In this example, the question is at which volume per atom the pressure of Ca (Pm-3m) reaches 1.1 GPa, within 0.1 GPa. To answer it, we run calculations with RPBE in VASP 6.6.1. Keep in mind that runs can only be done at the following settings: 41.468, 42.46, 43.352, 45.236, 47.122, 49.007, 50.892 and 52.777 Å³.

To begin, a run at 43.352 Å³ yields 0.8 GPa. So far the value is too low. Since a smaller volume means a higher pressure, the next setting should lie on the side this points to, so we try 42.46 Å³. It gives 1.1 GPa. This result is close enough to the target of 1.1 GPa, and the search stops here after two runs.